**Selection of crystals that contain tellurium by effective electron mass**

The objective is to find, among 11 crystals that contain tellurium, a crystal whose effective electron mass is 0.11 mₑ within 0.01 mₑ. Each candidate is calculated separately with PBE in Elk. All crystal structures had been relaxed with PBEsol before the present calculations were made.

The table below lists the minimum direct gap of each candidate, as known from earlier calculations.

```
candidate     structure  minimum direct gap (eV)
ZnTe        zinc blende                    1.334
MgZnCdTe3          P3m1                    1.105
Na2Te      antifluorite                    2.114
MgTe        zinc blende                    2.470
MgTe           wurtzite                    2.505
BeTe        zinc blende                    3.618
K2Te       antifluorite                    2.356
SrTe          rock salt                    2.417
Rb2Te      antifluorite                    2.231
Zn3Te2Se          I-4m2                    1.122
BaTe          rock salt                    1.901
```

Within crystals that contain tellurium, earlier results show a larger effective electron mass for most of those with a larger minimum direct gap. This serves as a guide in choosing among the candidates. A first calculation, for Rb2Te, gives 0.30 mₑ. With the result too high, a candidate with a smaller minimum direct gap is selected, namely MgZnCdTe3 at 1.105 eV. It yields 0.11 mₑ. This crystal meets the target of 0.11 mₑ within the tolerance and is the one sought.